This search looked for a crystal among 8 crystals of space group I-42d that contain oxygen with an effective electron mass of 0.55 mₑ, within 0.01 mₑ. The effective electron mass was computed one candidate at a time, with PBEsol in Quantum ESPRESSO. For each candidate, the band gap was known from earlier calculations. The values were as follows.

| candidate | band gap (eV) |
|---|---|
| MgZnO2 | 1.962 |
| Mg2GeO4 | 3.287 |
| AgBO2 | 1.233 |
| SiO2 | 5.802 |
| NaBO2 | 6.213 |
| GeO2 | 3.772 |
| Zn2SiO4 | 2.742 |
| Cd2GeO4 | 1.049 |

Earlier results for crystals of space group I-42d that contain oxygen showed that those with a larger band gap mostly had a larger effective electron mass, and this was used to guide the choice of candidates. First, Zn2SiO4 was calculated, giving an effective electron mass of 0.33 mₑ. Since the result was below the target, I moved to a larger band gap and took NaBO2 (6.213 eV). This gave 0.56 mₑ. This identified the crystal that had been sought, so no more candidates were checked.